### The mean nearest-neighbour distance of crystals that contain sodium and a search for a target value

The task is to find, among 17 crystals that contain sodium, a crystal whose mean nearest-neighbour distance is 2.2025 Å to within 0.0500 Å. I run MACE-MPA-0 calculations in MACE 0.3.16 for one candidate after another.

I do not need to calculate the mean atomic mass. It is known for all candidates and listed here.

| candidate | mean atomic mass (u) |
|---|---|
| NaAlH4 (I-4m2) | 9.0 |
| NaZnN (half-Heusler) | 34.1 |
| NaCaSb (P4/nmm) | 61.6 |
| NaLaSn2O6 (P4/mmm) | 49.5 |
| NaLaRu2O6 (Amm2) | 46.0 |
| NaNO3 (R-3c) | 17.0 |
| NaSrAs (P-62m) | 61.8 |
| NaYO2 (P6_3/mmc) | 36.0 |
| Na2Se (P6_3/mmc) | 41.7 |
| NaAlGe (P4/nmm) | 40.9 |
| NaAgBrCl (R3m) | 61.6 |
| NaBiTeSe (P3m1) | 109.6 |
| NaLaO2 (I4_1/amd) | 48.5 |
| NaVS2 (R-3m) | 34.5 |
| K2NaAlAs2 (Ibam) | 46.3 |
| NaLiNb2O6 (R3m) | 31.2 |
| NaLaGe2O6 (I-42m) | 40.3 |

Earlier results on crystals that contain sodium link a higher mean atomic mass to a larger mean nearest-neighbour distance in most cases, and I rely on that when picking candidates.

First I calculate NaLaO2, which gives 2.4371 Å.

To bring the value down, I go to a crystal with a lower mean atomic mass: NaYO2 (36.0 u). It gives 2.1774 Å.

This candidate is the one I wanted, found after two runs.